PBEsol calculations in Quantum ESPRESSO 7.5 are used to find the biaxial strain in the (001) plane at which ZnS (zinc blende) has a phonon-limited electron mobility at 300 K of 467 cm²/(V s), to within 1 cm²/(V s). Mobilities combine HSE06 bands (VASP) with GGA electron–phonon couplings (Quantum ESPRESSO). Calculations can be done at -0.8, 0, +0.8 and +1.6 % only.

The first run, at 0 %, gives 460 cm²/(V s).

The value is below the target, and the direction is not yet known. Second run at +1.6 % gives 446 cm²/(V s).

A straight line through the last two runs reaches the target at about -0.80 %. Nearest available setting: -0.8 %, giving 467 cm²/(V s).

This is within the tolerance, so the search ends.